Target: a volume per atom of 16.66 Å³ for Mg2Ni (P6_222), within 0.05 Å³. Variable: biaxial strain in the (10-10) plane. Method: PET-OMAD-S in UPET. Only the following settings are available: -2.4, -1.2, 0, +1.2 and +2.4 %.

The search begins at -1.2 %, with a result of 16.37 Å³. Because stretching a crystal usually gives it more volume and the current value is too low, the next setting to try is +1.2 %. This yields 16.89 Å³.

The last two runs define a straight line. It hits the target near +0.1 %. The run at 0 %, the nearest setting, gives 16.63 Å³. This lies within the tolerance. The search ends.

For reference, all runs are shown below in order of execution.

| strain (%) | volume per atom (Å³) |
|---|---|
| -1.2 | 16.37 |
| 1.2 | 16.89 |
| 0 | 16.63 |